Screening crystals of three elements for a wanted value of the minimum direct gap

Out of 10 crystals of three elements we seek one whose minimum direct gap is 8.4 eV to within 0.3 eV, computing the minimum direct gap for one candidate at a time with Hartree-Fock in VASP. Before these calculations, the crystal structures had been relaxed with r2SCAN. The mean atomic mass of each candidate is already known and is listed below.

\begin{tabular}{lrr}
\hline
candidate & structure & mean atomic mass (u) \\
\hline
In5AsP4 & Imm2 & 77 \\
ZnSnO3 & R3c & 46 \\
KAlO2 & P4\_12\_12 & 25 \\
ZnCdTe2 & P3m1 & 108 \\
Ge3Te2Se & P-3m1 & 92 \\
InCuSe2 & I-42d & 84 \\
ZnBeTe2 & P3m1 & 82 \\
Hf3SnO8 & P2 & 65 \\
Al5AsP4 & Imm2 & 33 \\
Ca2SO & Pmma & 32 \\
\hline
\end{tabular}

Earlier results for crystals of three elements show that those with a higher mean atomic mass mostly have a smaller minimum direct gap. This guides the choice of the next candidate. The first run is for Ge3Te2Se and gives 4.1 eV. The value is too low, so the search turns to a lower mean atomic mass: Hf3SnO8, at 65 u, gives 14.5 eV. From the last two points, a straight line suggests a mean atomic mass of about 81 u. Among those left, ZnBeTe2 is closest at 82 u. Its result is 8.6 eV. This value satisfies the tolerance, and the search among the crystals stops with this one.